Target: an ionisation energy of 6.046 eV (tolerance 0.100 eV) among 13 films with (100) faces. I run r2SCAN in VASP on one candidate after another.

Table of band gap for the candidates, taken from earlier calculations:

| candidate | crystal structure | film | band gap (eV) |
|---|---|---|---|
| ScIn2N3(100) | Cmc2_1 | 10.7 Å | 1.5 |
| NbSi2BiO8(100) | I-4m2 | 3.4 Å | 1.5 |
| Hg3Te2Se(100) | I-4m2 | 6.8 Å | 0.8 |
| LaZnSbO(100) | P4/nmm | 6.3 Å | 0.3 |
| Sr4MgZnN4(100) | Cmmm | 5.4 Å | 0.5 |
| YSc2In3N6(100) | C2/m | 13.9 Å | 1.7 |
| Mg5ZnO6(100) | C2/m | 19.0 Å | 3.8 |
| Ge(100) | P4_32_12 | 8.9 Å, H-capped | 1.4 |
| Ga2AsN(100) | Pmn2_1 | 3.6 Å | 2.4 |
| SrHfO3(100) | Pnma | 8.7 Å | 4.1 |
| Sr2MgWO6(100) | I4/m | 8.3 Å | 2.1 |
| NaLuSeS(100) | I4_1md | 11.2 Å | 2.6 |
| ZrO2(100) | C2/m | 12.6 Å | 4.8 |

In earlier results for films with (100) faces, band gaps and ionisation energies mostly rise together, a larger band gap with a higher ionisation energy. That guides which candidate I try.

I begin with Sr2MgWO6(100) and get 5.531 eV. Since the value is too low, I pick NaLuSeS(100), whose band gap is larger at 2.6 eV. Result: 5.333 eV. For NaLuSeS(100) the value went the wrong way despite its band gap, so the rule of thumb does not hold every time. The search continues. Since the value is too low, I pick Mg5ZnO6(100), whose band gap is larger at 3.8 eV. Result: 5.162 eV. Against the rule of thumb, Mg5ZnO6(100) takes me further from the target. The band gap alone does not decide it, and I go on. Since the value is too low, I pick ZrO2(100), whose band gap is larger at 4.8 eV. Result: 7.439 eV. Drawing a straight line through the last two points, I expect the target near a band gap of 4.2 eV. I take SrHfO3(100) (4.1 eV) and get 6.024 eV. This is the crystal sought. Search finished after five runs.